The question was at which strain along [100] under uniaxial stress the volume per atom of Mg5ZnO6 (C2/m) reaches 9.30 Å³, within 0.01 Å³. We answered it with rigid-ion Morse calculations in LAMMPS. Runs were only possible at -3.6, -2.4, -1.2 and 0 %.

The search began at 0 %. The result was 9.45 Å³. Because stretching a crystal usually gives it more volume and the last result was too high, the next setting followed directly: -2.4 %. Its run gave 9.35 Å³.

From a linear estimate through the last two runs, the target lay at about -3.6 %. We ran the nearest available setting, -3.6 %, and got 9.30 Å³. This was within the tolerance, so the search ended after three runs.